Which of 8 crystals that contain aluminium has a mean nearest-neighbour distance of 2.848 Å, within 0.030 Å? The mean nearest-neighbour distance is calculated with MACE-MPA-0+D3(BJ) in MACE 0.3.16, one candidate at a time. Known values of the mean atomic mass for all candidates:

```
candidate           mean atomic mass (u)
AlIn3Bi4 (P3m1)                      151
Zn2Al3InO8 (Cm)                       32
AlB5N6 (P31m)                         14
AlGaIn2N4 (P3m1)                      48
Al2GaInO6 (P-6m2)                     33
GaAlSb2 (P3m1)                        85
Ca2TaAlO6 (P4/mmm)                    38
AlGaIn2Se6 (Cm)                       80
```

Among crystals that contain aluminium, a higher mean atomic mass has mostly gone with a larger mean nearest-neighbour distance in earlier results, and the search uses this as a guide.

Starting with AlB5N6, the result is 1.579 Å.

To raise the result, a crystal with a higher mean atomic mass is taken: AlIn3Bi4 (151 u). Its result is 2.846 Å.

This is the crystal that was looked for, and the search stops here.